The aim is to find, among 10 films that contain arsenic, one with an ionisation energy of 5.65 eV to within 0.08 eV. Candidates are calculated one after another using r2SCAN in VASP 6.6.1. The crystal structures were relaxed beforehand with PBEsol.

Known from earlier calculations, the band gap of the candidates is as follows.

```
candidate,crystal structure,film,band gap (eV)
Cd2AsCl(11-20),P3m1,8.9 Å,1.02
Al4InAs2P3(100),Imm2,4.0 Å,2.11
AlAs(110),zinc blende,6.0 Å,0.52
K4ZnAs2(11-20),R-3m,11.4 Å,0.86
GaIn2As3(010),Cc,6.3 Å,0.53
In2SbAs(010),Cm,13.4 Å,0.87
SrZnAsF(100),–,"8 Å, As at the surface",1.47
Ga3AsP2(11-20),P3m1,3.9 Å,2.00
AlGaSbAs(11-20),R3m,8.3 Å,1.05
AlGa3As2P2(010),Cm,3.9 Å,2.06
```

Earlier results for films that contain arsenic show that those with a larger band gap mostly have a higher ionisation energy, and this guides the choice.

Calculation begins with AlGa3As2P2(010), which gives 5.74 eV.

Since the result exceeds the target, the next candidate is Ga3AsP2(11-20), with a smaller band gap of 2.00 eV. Its result is 5.66 eV.

That crystal meets the target of 5.65 eV, and the search stops here.